To establish the biaxial strain in the (001) plane that gives Ba2ZnHgO4 (P4/mmm) a density of 6.322 g/cm³ (tolerance 0.020 g/cm³), a series of PBE calculations was performed with VASP. Runs are available at -2, -1, 0, +1 and +2 % and at no other settings.

We began at 0 %, which yielded 6.489 g/cm³. The current result was too high, and given that stretching a crystal usually lowers its density, the appropriate next setting was +2 %. This run returned 6.317 g/cm³. With this value inside the tolerance, the search was concluded.